The task was to set the thickness of a film with (100) faces so that MgZnO2 (Pmn2_1) had an electron affinity of 3.645 eV, within 0.010 eV. Calculations with PBE in Quantum ESPRESSO answered it. Runs were possible only at 5, 6.6, 8.3 and 9.9 Å.

The first run was at 5 Å. It gave 3.452 eV. The first run sat at the edge of the available settings, and its value came out too low. That left one side to search. 8.3 Å came next and gave 3.592 eV. That moved toward the target, but too little. We went further, to 9.9 Å. It gave 3.647 eV. This lay within the tolerance of the target, so we stopped.